**Setting the volume per atom of CaBr2 (rutile) by adjusting the pressure**

I search for the pressure at which the volume per atom of CaBr2 (rutile) comes to 32.729 Å³, accepting a deviation of 0.100 Å³. Each run is an r2SCAN calculation in VASP. For the calculations, I am limited to 0, 1, 2 and 3 GPa.

At 0 GPa I obtain 33.784 Å³. With the value too high, I use the fact that pressure lowers the volume per atom and pick 2 GPa next. This gives 31.829 Å³. A straight line through the last two runs reaches the target at about 1.1 GPa. The nearest available setting is 1 GPa, which gives 32.728 Å³. I am now within the tolerance of the target and stop after three runs.